Problem: at which biaxial strain in the (001) plane does the Fermi velocity of SnSb (rock salt) reach 13.56 ×10⁵ m/s, within 0.05 ×10⁵ m/s? Calculations with r2SCAN in GPAW answer this. Admissible settings: 0, +1, +2 and +3 %. No intermediate values can be computed.

A first calculation at 0 % returns 14.20 ×10⁵ m/s. The first run used a setting at one end of the range, and its value was too high. Only settings on one side remain, so the next run uses +2 %. It gives 13.54 ×10⁵ m/s. The deviation from the target 13.56 ×10⁵ m/s is within the tolerance. The search ends here.